A density of 5.77 g/cm³, within 0.10 g/cm³, is the target for a search among 11 crystals of space group P4/nmm that contain oxygen. The calculations use PBEsol in the unnamed code, one candidate after another.

For each candidate, the mean atomic mass is already available:

| candidate | mean atomic mass (u) |
|---|---|
| BaSrTiNbO6 | 46.2 |
| KLaTiO4 | 41.4 |
| CuBiTeO | 104.0 |
| LaCuPO | 62.4 |
| KLaHfO4 | 60.1 |
| LaCrPO | 59.5 |
| BaSrHfTiO6 | 54.7 |
| YCuSO | 50.1 |
| PrFeAsO | 71.9 |
| Sr2FeClO3 | 44.9 |
| KLaZrO4 | 47.6 |

The search is guided by a trend seen in earlier results for crystals of space group P4/nmm that contain oxygen: where the mean atomic mass is higher, the density is mostly higher as well. The first candidate is KLaTiO4, with a density of 4.93 g/cm³. To raise the result, a crystal with a higher mean atomic mass is taken: BaSrHfTiO6 (54.7 u). Its result is 6.89 g/cm³. A straight line through the last two results puts the target at a mean atomic mass of about 47.1 u. Of the crystals left, KLaZrO4 comes nearest (47.6 u) and gives 5.05 g/cm³. A linear estimate from the last two results points to a mean atomic mass of about 50.4 u. The closest remaining candidate is YCuSO, at 50.1 u, which gives 5.69 g/cm³. The result lies within the tolerance, so this crystal is the one sought. The search took four runs.